Searching crystals of space group Pm-3m for a target mean nearest-neighbour distance

The aim is to find, among 9 crystals of space group Pm-3m, one with a mean nearest-neighbour distance of 2.7683 Å to within 0.0300 Å. Each candidate was calculated in turn with rSCAN in GPAW.

The mean atomic mass is already known for each candidate:

```
candidate	mean atomic mass (u)
Rb3KF4	46.44
Sb	121.76
NaLi3I4	68.93
Ca3SbAs	63.38
Bi	208.98
Mg3PN	23.58
Mg3SbN	41.74
LaGa6	79.61
Na3LiI4	72.94
```

For crystals of space group Pm-3m, earlier results show that a higher mean atomic mass mostly goes with a larger mean nearest-neighbour distance. The choice of candidate follows this. For Ca3SbAs, the first candidate, the mean nearest-neighbour distance is 2.9655 Å. The result is above the target, so we moved to Mg3SbN, whose mean atomic mass is lower at 41.74 u. It gives 2.3516 Å. The last two results, taken on a straight line, point to a mean atomic mass near 56.43 u. Next is Rb3KF4, closest at 46.44 u. It gives 2.7715 Å. This is the crystal sought, so the search ends here.